At which biaxial strain in the (0001) plane does Ta2VMoC4 (R-3m) attain a mean nearest-neighbour distance of 2.166 Å, within 0.001 Å? PBEsol calculations in VASP address this. Runs are available at 0, +0.5, +1 and +1.5 % and at no intermediate values.

The first run, at 0 %, gives 2.161 Å.

The value so far is too low. Since stretching a crystal usually moves its atoms apart, the next run uses +0.5 % and gives 2.166 Å.

The result agrees with the target of 2.166 Å within the tolerance, and the search is complete.